The volume per atom of InAs (wurtzite) as a function of biaxial strain in the (10-10) plane

A series of PBEsol calculations in GPAW was undertaken to establish the biaxial strain in the (10-10) plane at which the volume per atom of InAs (wurtzite) lies within 0.060 Å³ of 28.443 Å³. Runs are possible at -0.8, 0, +0.8 and +1.6 % and at no other settings.

The initial run was made at 0 % and produced 28.057 Å³. Because stretching a crystal usually gives it more volume, a value that is too low indicates which side of the range to pursue. The run at +1.6 % was chosen on that basis and yields 28.608 Å³. A linear estimate from the last two results places the target at about +1.12 %. The run was made at +0.8 %, the closest setting available, and yielded 28.326 Å³. The search ends without a setting that satisfies the tolerance. The target of 28.443 Å³ falls between the results for the adjacent settings +0.8 % and +1.6 %, and both remain outside the tolerance. Of these, +0.8 % comes closest, giving 28.326 Å³. A straight line between the two results would reach the target at about +1.13 %.